Among 11 crystals of space group R3m, the search looks for one with a minimum optical phonon frequency of 102.93 cm⁻¹, within 3.00 cm⁻¹. Each candidate is calculated separately with PET-OMat-S in UPET.

The mean atomic mass of each candidate is already known and is listed below.

<table>
<tr><th>candidate</th><th>mean atomic mass (u)</th></tr>
<tr><td>Al5Sb2As2P</td><td>56</td></tr>
<tr><td>AlGa2BSb4</td><td>83</td></tr>
<tr><td>Mg5Se4S</td><td>47</td></tr>
<tr><td>SrTiO3</td><td>37</td></tr>
<tr><td>Cd4HgTe4Se</td><td>124</td></tr>
<tr><td>GaIn7Sb7As</td><td>113</td></tr>
<tr><td>AlCoCu2</td><td>53</td></tr>
<tr><td>ZrHf3CN3</td><td>85</td></tr>
<tr><td>Si7Sn</td><td>39</td></tr>
<tr><td>AgAu4PdSn2</td><td>155</td></tr>
<tr><td>HfWMoC2</td><td>96</td></tr>
</table>

Earlier results for crystals of space group R3m show that those with a higher mean atomic mass mostly have a lower minimum optical phonon frequency. The search uses this to choose the next candidate. The search starts with Cd4HgTe4Se, which gives 18.87 cm⁻¹. The result is too low, so the next candidate has a lower mean atomic mass: SrTiO3, with 37 u. It gives 103.98 cm⁻¹. With this value inside the tolerance, the crystal is the one sought, and the workflow finishes after two runs.